Goal: find which of 8 crystals that contain carbon has an effective hole mass of 0.85 mₑ, within 0.06 mₑ. Candidates are calculated one at a time with RPBE in GPAW. The structures used here had been relaxed with PBE. Earlier calculations have already provided the band gap of every candidate:

```
candidate        band gap (eV)
ZrSiC2 (P6_3mc)           0.72
ZrSiC2 (P3m1)             0.48
HfSiC2 (P6_3mc)           1.08
Ti3CO8 (P3m1)             2.73
SiSnC2 (P6_3mc)           1.59
TiSiC2 (P6_3mc)           1.04
SiCO4 (C222_1)            6.64
Si5GeSnC5 (R3)            1.63
```

Earlier results show that for crystals that contain carbon the band gap and the effective hole mass mostly rise together: a larger band gap, a larger effective hole mass. The choice follows this rule.

The first calculation, for ZrSiC2 (P6_3mc), gives 0.24 mₑ.

Too low. We move to a larger band gap and take Ti3CO8 (2.73 eV), which gives 1.81 mₑ.

A straight line through the last two results puts the target at a band gap of about 1.50 eV. Of the remaining candidates, SiSnC2 comes nearest (1.59 eV) and gives 0.48 mₑ.

A linear estimate from the last two results places the target near a band gap of 1.91 eV. The closest remaining candidate is Si5GeSnC5, at 1.63 eV, which gives 0.58 mₑ.

With all four runs done, the search has not reached its target of 0.85 mₑ. The band gap sought should fall between 1.63 eV and 2.73 eV, as the results and the search rule indicate, but the untried candidates all lie outside that range. The closest value, 0.58 mₑ, belongs to Si5GeSnC5.